Which strain along [1-100] under uniaxial stress gives WMo3Se8 (P-6m2) a density of 7.68 g/cm³, within 0.01 g/cm³? Each run is a PBE+D3(BJ) calculation in the unnamed plane-wave code. Only the settings -1, -0.5, 0, +0.5 and +1 % are open for runs.

Starting at 0 %, the result is 7.73 g/cm³. So far the result is too high. Because stretching a crystal usually lowers its density, the search moves to +0.5 %. The result there is 7.70 g/cm³. Drawing a straight line through the last two results gives about +0.83 %. +1 % is the nearest setting and yields 7.68 g/cm³. This meets the target within the tolerance, and no further runs are needed.

All runs described above are listed below in the order in which they were made.

```
strain (%)  density (g/cm³)
0                      7.73
0.5                    7.70
1                      7.68
```